Finding a crystal with a given ionisation energy among films with (010) faces

The task: find one of 15 films with (010) faces whose ionisation energy is 5.531 eV, within 0.100 eV. We calculate candidates one by one with PBE in VASP 6.6.1. Earlier work gives us the mean nearest-neighbour distance for all candidates. The table collects them.

| candidate | crystal structure | film | mean nearest-neighbour distance (Å) |
|---|---|---|---|
| Ga3SbAs2(010) | Imm2 | 18.8 Å | 2.52 |
| MgZnO2(010) | Cm | 8.3 Å | 1.94 |
| MgZn3O4(010) | Amm2 | 7.9 Å | 1.91 |
| HfO2(010) | Pca2_1 | 10.1 Å | 2.06 |
| Al4GaSb4As(010) | Cm | 4.3 Å | 2.56 |
| Al3GaAs3P(010) | Cm | 6.0 Å | 2.42 |
| Zn2Cd3TeSe4(010) | Cm | 4.3 Å | 2.51 |
| NaAlO2(010) | Pna2_1 | 10.6 Å | 1.88 |
| TiO2(010) | Pbcn | 8.4 Å | 1.85 |
| ZnCd2SeS2(010) | Imm2 | 8.3 Å | 2.45 |
| Sc3AlInN5(010) | Imm2 | 4.5 Å | 2.14 |
| Mg3CdO4(010) | Cm | 8.4 Å | 1.98 |
| MgGeN2(010) | Pna2_1 | 6.7 Å | 1.87 |
| HfTiO4(010) | P2_1/m | 7.3 Å | 1.88 |
| Li2AlGaO4(010) | C2/m | 5.8 Å | 1.87 |

For films with (010) faces, earlier results link the two properties: when the mean nearest-neighbour distance is larger, the ionisation energy is mostly lower. We choose candidates with this in mind.

1. The search begins with Ga3SbAs2(010), at an ionisation energy of 4.565 eV.
2. Below the target. Next comes Sc3AlInN5(010), with a smaller mean nearest-neighbour distance of 2.14 Å. It gives 3.904 eV.
3. Sc3AlInN5(010) breaks the rule of thumb. Its result moves away from the target. The mean nearest-neighbour distance alone does not decide. We continue. We need a higher value, so we move to a smaller mean nearest-neighbour distance. TiO2(010) has 1.85 Å and gives 7.131 eV.
4. We draw a straight line through the last two points. It predicts the target near a mean nearest-neighbour distance of 1.99 Å. The closest remaining candidate is Mg3CdO4(010) (1.98 Å). Its result is 5.592 eV.

That matches the target of 5.531 eV, and we stop here after four runs.